For ZrHf2TiO8 (Cmmm), the biaxial strain in the (010) plane is sought at which the band gap comes to 2.70 eV (within 0.01 eV). The runs use PBEsol in VASP. Runs are possible only at the following settings: -2.4, -1.2, 0, +1.2 and +2.4 %.

The first run, at 0 %, gives 2.58 eV. The value is below the target, but one run cannot show the direction. At -2.4 % the result is 2.70 eV. The target 2.70 eV is met within the tolerance, and the search ends.